A crystal with a set substitution energy among bismuth-doped crystals that contain carbon

Goal: find among 11 bismuth-doped crystals that contain carbon one with a substitution energy of 2.51 eV within 0.09 eV. Candidates are calculated one after another using PBEsol in GPAW. Earlier calculations give the distance to the site's neighbours for every candidate. These values are listed here.

```
candidate   crystal structure                      defect  mean distance to neighbours (Å)
Si2Ge3C                  P3m1  Bi-doped, cell of 24 atoms                           2.6213
Si3Ge2SnC2               P3m1  Bi-doped, cell of 32 atoms                           2.5527
Si3Sn2C5                  R3m  Bi-doped, cell of 30 atoms                           2.3003
Si6SnC                    R3m  Bi-doped, cell of 32 atoms                           2.5507
Ge3C                     P3m1  Bi-doped, cell of 32 atoms                           2.7186
Si4GeC                   P3m1  Bi-doped, cell of 24 atoms                           2.3542
Nb2AsC               P6_3/mmc  Bi-doped, cell of 32 atoms                           2.7976
SiSnC2                    R3m  Bi-doped, cell of 28 atoms                           2.2158
Si5Ge2C3                   Cm  Bi-doped, cell of 30 atoms                           2.3281
In2TeC                    R3m  Bi-doped, cell of 28 atoms                           2.8761
Si4SnC5                  P3m1  Bi-doped, cell of 40 atoms                           2.2092
```

For bismuth-doped crystals that contain carbon, earlier results link distance to the site's neighbours and substitution energy. A larger distance to the site's neighbours mostly means a lower substitution energy. The next candidate is chosen on that basis. First: Bi-doped Si4SnC5. Result: 2.98 eV. The value is too high, so the search moves to a larger distance to the site's neighbours. Bi-doped Si5Ge2C3 has 2.3281 Å, and its result is 1.71 eV. Drawing a straight line through the last two results gives a distance to the site's neighbours of about 2.2532 Å. Bi-doped SiSnC2, at 2.2158 Å, is the nearest candidate left. Its result is 1.92 eV. End of search. The distance to the site's neighbours of the wanted crystal should be between 2.2092 Å and 2.2158 Å. That estimate rests on the results and on the search rule. No untried candidate falls in this range. The closest result came from Bi-doped Si4SnC5: 2.98 eV. Total: three runs.